We searched among 12 films that contain selenium for one with an ionisation energy of 5.73 eV, within 0.05 eV, calculating the ionisation energy of one candidate at a time with LDA in VASP.

Each candidate's mean nearest-neighbour distance had been calculated earlier. The values were as follows.

| candidate | crystal structure | film | mean nearest-neighbour distance (Å) |
|---|---|---|---|
| InTlSe2(101) | I4/mcm | 5.1 Å | 2.702 |
| Zn3Cd2Se2S3(11-20) | R3m | 3.9 Å | 2.319 |
| GaTlSe2(100) | I4/mcm | 7.8 Å | 2.598 |
| Ag2Se(100) | Cmcm | 6.8 Å | 2.523 |
| Pb2SeS(11-20) | R3m | 8.4 Å | 2.743 |
| Zn2TeSe(11-20) | P3m1 | 8.2 Å | 2.421 |
| MgSe(001) | rock salt | 13.6 Å | 2.655 |
| Cd2Pb5Se7(110) | – | 15 Å, Cd at the surface | 2.853 |
| Hg2TeSe(11-20) | P3m1 | 8.9 Å | 2.631 |
| YAgSe2(11-20) | P3m1 | 6.2 Å | 2.576 |
| Mg2SeS(11-20) | R3m | 18.2 Å | 2.432 |
| PbSe(110) | rock salt | 13.1 Å | 2.856 |

Among films that contain selenium, earlier results showed that the ionisation energy was mostly lower where the mean nearest-neighbour distance was larger. The search followed this trend. The first candidate was Pb2SeS(11-20), whose ionisation energy came out as 4.83 eV. The value lay below the target, so the search moved to a smaller mean nearest-neighbour distance. For Zn2TeSe(11-20), with 2.421 Å, the calculation gave 5.67 eV. Since the value was below the target, the search moved to a smaller mean nearest-neighbour distance with Zn3Cd2Se2S3(11-20), at 2.319 Å, which gave 6.16 eV. After three runs, the search was stopped. The results gathered and the guiding rule placed the mean nearest-neighbour distance of the wanted crystal between 2.319 Å and 2.421 Å, but no remaining candidate had a value there. Of the crystals computed, Zn2TeSe(11-20) came closest, with 5.67 eV.